The goal is a formation energy of −2.37 eV/atom, within 0.10 eV/atom. The candidates are 14 crystals that contain hafnium. We calculate them one after the other with PBE, using GPAW. Earlier calculations provide one more number per candidate, the volume per atom. See the table.

| candidate | structure | volume per atom (Å³) |
|---|---|---|
| Sr4ZrHfTi2O12 | I4/mmm | 13.3 |
| HfGe3F10 | Pmmm | 12.5 |
| Ba2HfTe4 | I4/mmm | 39.0 |
| HfNbGe2 | R-3m | 19.1 |
| HfNbGe2O8 | I-4 | 10.5 |
| HfMoSi | P3m1 | 18.0 |
| HfNi2 | cubic Laves | 13.9 |
| BaSrHfTiO6 | I-4 | 13.6 |
| CsHf2P2 | I4/mmm | 30.2 |
| ZrHf2GeO8 | Pmm2 | 11.2 |
| Zr3HfO8 | Pmmm | 11.1 |
| HfGeTe4 | Cmc2_1 | 31.5 |
| HfPtSi | half-Heusler | 19.0 |
| HfSiGe2O8 | Pmmm | 10.2 |

Which candidate comes next? For crystals that contain hafnium, earlier results help. A larger volume per atom there mostly means a higher formation energy.

The first candidate is Zr3HfO8. The calculation gives −3.38 eV/atom. The value is below the target. So the next crystal should have a larger volume per atom. HfPtSi has 19.0 Å³, and it gives −0.98 eV/atom. A straight line through the last two results puts the target at a volume per atom of about 14.4 Å³. Of the crystals left, HfNi2 comes nearest, with 13.9 Å³. It gives −0.48 eV/atom. The rule of thumb fails for HfNi2. Its result moved away from the target. So the volume per atom alone does not decide it. We go on. Since the value is too high, we picked ZrHf2GeO8, which has a smaller volume per atom of 11.2 Å³. The result is −2.82 eV/atom. We draw a straight line through the last two results. It points to a volume per atom of about 11.7 Å³. The closest remaining crystal is HfGe3F10 (12.5 Å³). Its result is −2.40 eV/atom. So this crystal is the one we wanted. We stop.